### Which pressure gives MgGe2PbN4 (Cm) the wanted mean nearest-neighbour distance

At what pressure does the mean nearest-neighbour distance of MgGe2PbN4 (Cm) reach 1.942 Å, within 0.002 Å? Calculations with PBE+D3 in CP2K answer the question. The calculations could be run only at 0, 2.5, 5, 7.5 and 10 GPa.

We start at 0 GPa. The result is 1.952 Å. The result is too high. Basic physics says that pressure usually brings the atoms closer together. This makes 5 GPa the sensible next setting. It returns 1.931 Å. Following a straight line through the last two points leads to about 2.4 GPa. The nearest setting on offer is 2.5 GPa, and it yields 1.941 Å. That counts as a match for 1.942 Å. The search stops after three runs.